The goal is a crystal with an electronic permittivity of 10.929, within 0.100, from a pool of 9 crystals of two elements. Calculations with PBEsol, run in Quantum ESPRESSO 7.5, check the candidates one by one. The atomic positions and cell shapes were taken from PBE relaxations done beforehand.

Earlier calculations supply one number per candidate, the minimum direct gap:

```
candidate          minimum direct gap (eV)
PbF2 (fluorite)                       4.46
ZrO2 (P4_2/nmc)                       4.07
GaP (zinc blende)                     1.51
BeF2 (fluorite)                       7.20
SiO2 (Fd-3m)                          5.46
Al2O3 (R-3c)                          5.76
AlN (P6_3/mmc)                        3.19
SrC2 (I4/mmm)                         2.37
MgO (rock salt)                       4.38
```

Earlier results for crystals of two elements show that those with a larger minimum direct gap mostly have a lower electronic permittivity. This guides the choice of the next candidate.

The first candidate is Al2O3, with an electronic permittivity of 3.315. Since the result is too low, the search turns to GaP, whose minimum direct gap is smaller at 1.51 eV. Its result is 10.974. This is the crystal the search was looking for, found after two runs.